### A target band gap among crystals that contain gallium

Out of 8 crystals that contain gallium, we want the one with a band gap of 4.0 eV, within 0.1 eV. Candidates are calculated in turn with mBJ, using VASP 6.6.1. Before these calculations, the structures had been relaxed with r2SCAN.

We already have the mean atomic mass of each candidate, shown below.

```
candidate,mean atomic mass (u)
Ga3InHg2Se8 (C2),96.9
V2GaInO8 (P-1),34.5
AlGa2InO6 (Cm),37.7
GaSbTeS2 (Imm2),76.6
Sc3Al3Ga2N8 (Pm),29.2
Ga3AlAs4 (Amm2),67.0
Sc4AlGaIn2N8 (Fmm2),38.6
Al2GaSb3 (Cc),81.5
```

For crystals that contain gallium, earlier results point to a pattern: when the mean atomic mass is higher, the band gap is mostly smaller. We choose candidates with that in mind.

First up is Sc4AlGaIn2N8, which gives 2.3 eV.

That is too low, so the next pick has a lower mean atomic mass: Sc3Al3Ga2N8, at 29.2 u. It gives 4.0 eV.

That matches the target 4.0 eV within the tolerance, so this is the crystal we wanted.